We search 13 crystals of the Cu3Au type for one with a Debye temperature of 395.1 K, within 8.0 K, and calculate the Debye temperature with PET-OMAD-S in UPET for one candidate at a time. For each candidate, the mean nearest-neighbour distance is already known from earlier calculations:

| candidate | mean nearest-neighbour distance (Å) |
|---|---|
| Al3In | 2.975 |
| Al3Ag | 2.848 |
| AgIr3 | 2.744 |
| SrCa3 | 3.937 |
| ZrPt3 | 2.825 |
| AgPd3 | 2.768 |
| InAg3 | 2.928 |
| Pd3Sn | 2.809 |
| LuPd3 | 2.845 |
| AgRh3 | 2.717 |
| Ag3Bi | 3.026 |
| TiPd3 | 2.734 |
| AgPt3 | 2.784 |

Among crystals of the Cu3Au type, a larger mean nearest-neighbour distance mostly goes with a lower Debye temperature, according to earlier results. The search uses this to pick candidates. First we calculate AgPt3 and obtain 250.8 K. The result is too low, so we move to a crystal with a smaller mean nearest-neighbour distance: AgRh3, with 2.717 Å. It gives 391.7 K. With this result the crystal matches 395.1 K, and the search stops after two runs.